We are given 14 crystals of space group P-6m2. We look for one whose maximum zone-centre phonon frequency without LO shift equals 612 cm⁻¹ to within 20 cm⁻¹. Each candidate is calculated separately with PBEsol in SIESTA 5.4.2.

Before starting, we collect the bulk modulus of each candidate. These results come from earlier calculations and appear in the table below.

```json
[
  {"candidate": "MgZnNF", "bulk modulus (GPa)": 123},
  {"candidate": "HfMoN2", "bulk modulus (GPa)": 313},
  {"candidate": "RbBa2PCl2", "bulk modulus (GPa)": 28},
  {"candidate": "NbVCN", "bulk modulus (GPa)": 265},
  {"candidate": "BaPbP", "bulk modulus (GPa)": 40},
  {"candidate": "HfNbCN", "bulk modulus (GPa)": 234},
  {"candidate": "Ca3Te2Se", "bulk modulus (GPa)": 45},
  {"candidate": "Sr2Y2P2C", "bulk modulus (GPa)": 58},
  {"candidate": "Mg2TeSe", "bulk modulus (GPa)": 53},
  {"candidate": "TiMoN2", "bulk modulus (GPa)": 332},
  {"candidate": "Sc2AlGaO6", "bulk modulus (GPa)": 197},
  {"candidate": "Ba3SeS2", "bulk modulus (GPa)": 44},
  {"candidate": "Ga2CO", "bulk modulus (GPa)": 154},
  {"candidate": "Li7Mg", "bulk modulus (GPa)": 17}
]
```

For crystals of space group P-6m2, earlier results link the bulk modulus to the maximum zone-centre phonon frequency without LO shift. A higher bulk modulus mostly comes with a higher maximum zone-centre phonon frequency without LO shift. The search follows this trend.

Step 1: calculate HfMoN2. The result is 555 cm⁻¹.

That value is too low. A higher bulk modulus should help, so we try TiMoN2 (332 GPa). The result is 610 cm⁻¹.

This is within the tolerance. So this crystal is the one we were looking for.